I go through 11 crystals that contain silicon one by one, calculating the volume per atom with PBEsol in VASP, until one is within 0.400 Å³ of 23.308 Å³. Known mean atomic mass of each candidate:

| candidate | structure | mean atomic mass (u) |
|---|---|---|
| Ni3Si | Cu3Au type | 51.04 |
| HfTiV2Si8 | Amm2 | 46.08 |
| GaSi | wurtzite | 48.90 |
| Si3Ge5Sn3C | P3m1 | 67.96 |
| Zn2Cu4SiGeS8 | C2 | 46.38 |
| Li4SiSnSb4 | Amm2 | 66.16 |
| ZrHfNb2Si4 | Pmm2 | 70.98 |
| ScIrSi3 | I4mm | 64.29 |
| ZrTi2NiSi4 | Pm | 44.75 |
| Zr2Si3C5 | R3m | 32.68 |
| CoPdSi4 | P4/mmm | 46.28 |

Among crystals that contain silicon, a higher mean atomic mass has mostly gone with a larger volume per atom in earlier results, so I let the mean atomic mass guide my choice.

1. I begin with Zr2Si3C5 and get 12.561 Å³.
2. Too low, so next a crystal with a higher mean atomic mass: Li4SiSnSb4, at 66.16 u. It gives 23.339 Å³.

This is the crystal I was looking for, and the search ends after two runs.